# Finding the pressure at which Al12CuRu (Amm2) reaches a target volume per atom

We want the pressure at which Al12CuRu (Amm2) has a volume per atom of 15.576 Å³. A tolerance of 0.070 Å³ is allowed. The runs use PBE in VASP. The setting is limited to a fixed set. It can take 0, 2.5, 5 and 10 GPa, and nothing in between.

The search begins at 0 GPa, where the value is 15.996 Å³. The value so far is too high. Since pressure lowers the volume per atom, the next setting is 5 GPa. It gives 15.244 Å³. Draw a straight line through the last two points. It hits the target near 2.8 GPa. The next run is at 2.5 GPa and gives 15.594 Å³. The tolerance is met, and no further run is needed.